Goal: among 11 films that contain zinc, find one whose electron affinity is 3.78 eV within 0.06 eV. Calculations use PBEsol in CP2K 2026.2, one crystal at a time. Geometries were taken from an earlier relaxation with r2SCAN.

For each candidate, the band gap is known from earlier calculations:

| candidate | crystal structure | film | band gap (eV) |
|---|---|---|---|
| MgZn4S5(11-20) | R3m | 5.8 Å | 2.6 |
| Zn3TeSeS(100) | Imm2 | 6.1 Å | 1.4 |
| ZnSi2SnO6(001) | C2/c | 10.2 Å | 2.8 |
| MgZn2O3(010) | Imm2 | 9.7 Å | 1.7 |
| MgZnO2(11-20) | P3m1 | 4.9 Å | 2.2 |
| Zn4SeS3(11-20) | P3m1 | 3.8 Å | 3.1 |
| ZnSe(10-10) | P6_3mc | 3.5 Å | 2.1 |
| ZnCd2Hg3Te3S3(010) | Cm | 19.5 Å | 0.1 |
| CaZn2P2(11-20) | P-3m1 | 6.0 Å | 0.8 |
| Zn3SeS2(11-20) | P3m1 | 3.9 Å | 2.7 |
| InGaZnO4(11-20) | R3m | 8.3 Å | 1.3 |

Earlier results for films that contain zinc show that a larger band gap mostly goes with a smaller electron affinity. This guides the choice. We start with MgZn4S5(11-20), which gives 3.51 eV. This is too low, so we pick a crystal with a smaller band gap: MgZnO2(11-20), at 2.2 eV. It gives 3.60 eV. A line through the last two points suggests a band gap of roughly 1.4 eV. Among those left, Zn3TeSeS(100) is closest at 1.4 eV and gives 3.79 eV. This is the crystal we wanted. We stop here.